Goal: among 10 crystals of space group P3m1, find one whose longitudinal speed of sound is 4.077 km/s, allowing 0.100 km/s either way. We run PBE+D3 in CP2K 2026.2 for one candidate at a time. For each candidate, the volume per atom is already known from earlier calculations:

| candidate | volume per atom (Å³) |
|---|---|
| Al3SbAsP | 24.313 |
| SiPb3 | 36.765 |
| Hg3TeSeS | 30.174 |
| AlTlAsP | 25.393 |
| AlInAsP | 24.518 |
| Ag2PbAsI | 27.921 |
| AlIn2AsP2 | 25.072 |
| Cd2TeS | 30.239 |
| Cd2Hg2SeS3 | 26.633 |
| Cd3TeSeS | 29.494 |

In earlier results for crystals of space group P3m1, the crystals with a lower longitudinal speed of sound were mostly the ones with a larger volume per atom, so we use the volume per atom to guide the search. Our first calculation is for Ag2PbAsI. The result is 2.411 km/s. To bring the value up, we choose a crystal with a smaller volume per atom, namely Al3SbAsP (24.313 Å³). The result is 5.749 km/s. A straight line through the last two results puts the target at a volume per atom of about 26.120 Å³. Of the candidates left, Cd2Hg2SeS3 comes nearest (26.633 Å³), and it gives 3.400 km/s. A linear estimate from the last two results points to a volume per atom of roughly 25.964 Å³. The closest remaining candidate is AlTlAsP, at 25.393 Å³, which gives 4.188 km/s. After four runs, the search ends without a hit. The results and the search rule point to a volume per atom between 25.393 Å³ and 26.633 Å³ for the crystal we are after, and no candidate left on the list sits there. Closest result: AlTlAsP, with 4.188 km/s.